**Finding the strain along [0001] under uniaxial stress that gives Ga2O3 (R-3c) the density we want**

You wanted to know at which strain along [0001] under uniaxial stress Ga2O3 (R-3c) has a density of 6.48 g/cm³, to within 0.01 g/cm³. I ran LDA in SIESTA at several settings to find out. The setup allows runs at -2, -1, 0, +1 and +2 %, but not at any other setting.

The run at -2 % came first, with 6.58 g/cm³. With the current value too high, and given that stretching a crystal usually lowers its density, the sensible next step was 0 %. It produced 6.51 g/cm³. From a linear estimate through the last two runs, the target should be at about +0.9 %. At +1 %, the nearest available setting, the result was 6.48 g/cm³. This lands close enough to the target of 6.48 g/cm³, and the search ended after three runs.